**On the biaxial strain in the (001) plane at which BaSrCuO3 (Imm2) attains a set mean nearest-neighbour distance**

For BaSrCuO3 (Imm2), the biaxial strain in the (001) plane is varied until the mean nearest-neighbour distance equals 2.1890 Å within 0.0006 Å. All runs use SevenNet-l3i5 in SevenNet. No settings other than -2.25, -1.5, -0.75 and 0 % are available for runs.

The search begins at 0 %, which gives 2.1811 Å.
The result from the first run, made at one end of the settings, is too low. The search is thus confined to one side, and -1.5 % follows. The value obtained is 2.1888 Å.
This is within the tolerance of the target, and the search ends.